Finding a suitable surface energy among films with (11-20) faces

The aim is to find, among 11 films with (11-20) faces, a crystal with a surface energy of 0.7 J/m², allowing 0.1 J/m². Calculations with PET-OMAD-S in UPET are done for one candidate after another. Earlier calculations provide the mean nearest-neighbour distance for all of the candidates, summarised in the table that follows.

```
candidate         crystal structure   film  mean nearest-neighbour distance (Å)
Hf2CN(11-20)                   R-3m  4.8 Å                                 2.21
AlGa2P3(11-20)                 P3m1  3.9 Å                                 2.29
GaIn4As5(11-20)                 R3m  4.2 Å                                 2.54
SnTeSe(11-20)                  P3m1  4.1 Å                                 2.75
TaNbN2(11-20)                 P-6m2  6.0 Å                                 2.07
Zr4CN3(11-20)                  R-3m  4.9 Å                                 2.21
Nb4PC2S(11-20)                P-6m2  6.6 Å                                 2.22
TiWC(11-20)                    P3m1  6.0 Å                                 2.05
ZnHgTeSe(11-20)                 R3m  4.4 Å                                 2.49
HfTaNb2C3(11-20)                R3m  7.9 Å                                 2.12
Ga2SbP(11-20)                   R3m  8.1 Å                                 2.42
```

Earlier results give a useful pointer here: among films with (11-20) faces, those with a larger mean nearest-neighbour distance tend, in most cases, to have a lower surface energy. The search starts with Ga2SbP(11-20), whose surface energy is found to be 0.5 J/m². Since the value is too low, we move to a crystal with a smaller mean nearest-neighbour distance, namely Nb4PC2S(11-20) at 2.22 Å. Its result is 2.3 J/m². Being above the target, this result leads us to AlGa2P3(11-20), which has a larger mean nearest-neighbour distance of 2.29 Å. The calculation returns 0.8 J/m². This crystal is therefore the one being looked for, and the search stops.